## Biaxial strain in the (10-10) plane required for a target density in PtS2 (CdI2 type)

Calculations with rVV10 in Quantum ESPRESSO were used to find the biaxial strain in the (10-10) plane at which the density of PtS2 (CdI2 type) came to 7.34 g/cm³, to within 0.02 g/cm³. Runs were available for 0, +1, +2 and +3 %, and only for these.

Starting at +3 %, the calculation returned 7.25 g/cm³. +2 % was run next and gave 7.35 g/cm³. It lay on the side indicated by physics, since stretching a crystal usually lowers its density and the value so far had been too low. The result lay within the tolerance of the target, so no further runs were made.